# Target minimum direct gap of BaHf2PbO6 (P4/mmm): scan over biaxial strain in the (110) plane

This search looked for the biaxial strain in the (110) plane at which BaHf2PbO6 (P4/mmm) had a minimum direct gap of 3.45 eV, within 0.01 eV. All runs used PBEsol in Quantum ESPRESSO 7.5. Runs were limited to 0, +0.75, +1.5 and +2.25 %, and the answer was sought among these settings only.

Starting at +2.25 %, the calculation returned 3.39 eV.
The opening run sat at one end of the range of settings, and its result was too low. That left settings on one side only, and the run at +1.5 % that followed gave 3.45 eV.
This was within the tolerance, and the search ended there.